Search over biaxial strain in the (0001) plane for a chosen band gap in ScInPN (P3m1)

The aim is to find the biaxial strain in the (0001) plane at which the band gap of ScInPN (P3m1) reaches 1.746 eV, to within 0.030 eV. The band gap is calculated with G0W0@PBE in VASP. Each structure had first been relaxed with PBE. Calculations are available only at the following settings: 0, +0.75, +1.5 and +2.25 %.

The search begins at 0 %, which gives 1.695 eV. With the first value too low at an end of the available range, all remaining settings lie on one side of it. Next comes +0.75 %, at which the result is 1.825 eV. Here the search finishes with no setting inside the tolerance. The results for 0 % and +0.75 %, which sit next to each other among the available settings, bracket the target of 1.746 eV. The nearest result is that of 0 %, 1.695 eV, and a linear estimate puts the target at about +0.29 %.